### Finding the biaxial strain in the (001) plane that gives Si2GeO6 (C222) a target volume per atom

At which biaxial strain in the (001) plane does the volume per atom of Si2GeO6 (C222) reach 14.412 Å³, within 0.020 Å³? We answer this with a series of PET-OMAD-S+D3(BJ) calculations in UPET 0.3.1. Runs were possible at -2, -1, 0, +1 and +2 % and at no other settings, which limits the question to these points.

The first run, at 0 %, gives 14.515 Å³. The value so far was too high. Because stretching a crystal usually gives it more volume, the next run used −1 %, which gave 14.405 Å³. That is close enough to the target of 14.412 Å³, and the search is complete after two runs.